Setting the maximum zone-centre phonon frequency without LO shift of AlGaO3 (R-3) by adjusting the biaxial strain in the (0001) plane

At what biaxial strain in the (0001) plane does AlGaO3 (R-3) reach a maximum zone-centre phonon frequency without LO shift of 681 cm⁻¹, to within 2 cm⁻¹? Calculations with PBE in the unnamed code answer this. Any answer must be taken from the settings that can actually be run, which are -1.6, -0.8, 0, +0.8 and +1.6 %.

We start at +0.8 %, which gives 674 cm⁻¹. Too low, then, and with one run there is no telling which direction helps. A run at -0.8 % follows and yields 696 cm⁻¹.

A linear estimate from the last two runs gives about +0.29 %. The nearest setting we can use is 0 %, and it yields 685 cm⁻¹. Between the neighbouring settings 0 % and +0.8 % the result crosses 681 cm⁻¹, but neither run is within the tolerance, so no available setting will do. The closest result is 685 cm⁻¹, from 0 %. A linear estimate places the target at about +0.29 %.